Calculations with UPET 0.3.1 at the PET-OMat-S level were carried out candidate by candidate to find which of 13 niobium-doped crystals that contain oxygen has a change in volume per atom of 1.4 % within 0.1 %. Earlier calculations provide the distance to the site's neighbours for every candidate, as summarized below.

<table>
<tr><th>candidate</th><th>crystal structure</th><th>defect</th><th>mean distance to neighbours (Å)</th></tr>
<tr><td>ZrO2</td><td>Ccce</td><td>Nb-doped, +2% biaxial strain in the (110) plane, cell of 24 atoms</td><td>2.006</td></tr>
<tr><td>WO3</td><td>P4/ncc</td><td>Nb-doped, cell of 32 atoms</td><td>1.967</td></tr>
<tr><td>La2Ti2O7</td><td>Fd-3m</td><td>Nb-doped, cell of 44 atoms</td><td>2.028</td></tr>
<tr><td>Bi2SeO2</td><td>I4/mmm</td><td>Nb-doped, cell of 25 atoms</td><td>2.063</td></tr>
<tr><td>TiO</td><td>NiAs type</td><td>Nb-doped, cell of 36 atoms</td><td>2.234</td></tr>
<tr><td>Hf2SiGeO8</td><td>I-4</td><td>Nb-doped, cell of 24 atoms</td><td>2.190</td></tr>
<tr><td>IrO2</td><td>P4_2/mnm</td><td>Nb-doped, cell of 24 atoms</td><td>2.020</td></tr>
<tr><td>ScV2AgO7</td><td>C2</td><td>Nb-doped, cell of 33 atoms</td><td>1.879</td></tr>
<tr><td>MgTa2O6</td><td>P4_2/mnm</td><td>Nb-doped, cell of 36 atoms</td><td>2.016</td></tr>
<tr><td>ZnCdW2O8</td><td>P2</td><td>Nb-doped, cell of 24 atoms</td><td>2.043</td></tr>
<tr><td>TiNiO3</td><td>R-3</td><td>Nb-doped, cell of 40 atoms</td><td>2.029</td></tr>
<tr><td>Ba2ZrTiO6</td><td>Fm-3m</td><td>Nb-doped, cell of 40 atoms</td><td>2.028</td></tr>
<tr><td>WMoO6</td><td>P4cc</td><td>Nb-doped, cell of 32 atoms</td><td>1.961</td></tr>
</table>

Among niobium-doped crystals that contain oxygen, a larger distance to the site's neighbours has mostly gone with a smaller change in volume per atom in earlier results, and the choice of candidates is guided by this.

For the first candidate, Nb-doped TiNiO3, the calculation gives 1.1 %. The value lies below the target, and the next candidate, Nb-doped ZrO2, has a smaller distance to the site's neighbours of 2.006 Å. It yields -0.3 %. The result for Nb-doped ZrO2 runs counter to the rule of thumb and lies further from the target, so the distance to the site's neighbours does not settle the matter by itself. With the result below the target, we turned to Nb-doped ScV2AgO7, whose distance to the site's neighbours of 1.879 Å is smaller, and found 1.4 %. As this value agrees with 1.4 % within the tolerance, this is the crystal sought, and the search ends here.